**BAs (zinc blende): solving for the uniaxial strain along z at a given energy above the undeformed crystal**

Question: at which uniaxial strain along z does the energy above the undeformed crystal of BAs (zinc blende) reach 2.9 meV/atom, within 0.5 meV/atom? We answer it with calculations using r2SCAN in the unnamed code. The available settings are -3, -2.5, -2, -1.5, -1 and -0.5 %. There are no runs at any other setting.

First run, at -0.5 %: 0.3 meV/atom. Current value: too low. The physics says that the energy rises as the crystal is deformed further, so the next setting is -1.5 %, and it yields 2.8 meV/atom. Inside the tolerance. The search finishes after two runs.